Using SevenNet-0 in SevenNet 0.13.0, we calculate the lattice parameter c of YCo5 (P6/mmm) at several settings of the share of Co replaced by Cu, looking for the one that gives 3.9629 Å within 0.0004 Å. Runs are available at 0, 3.33, 6.67 and 10 % and at no other settings.

A first calculation at 3.33 % yields 3.9556 Å.

We are below the target, so we need a second point to see the trend. At 10 % we get 3.9641 Å.

The runs at 3.33 % and 10 % fall on either side of the target. We therefore try 6.67 %, which lies between them, and get 3.9621 Å.

The search ends without a match. The settings 6.67 % and 10 % sit next to each other, and the target of 3.9629 Å falls between their results, yet both miss the tolerance. Of the two, 6.67 % comes closest with 3.9621 Å. If we draw a straight line between the two results, it meets the target at roughly 8.0 %.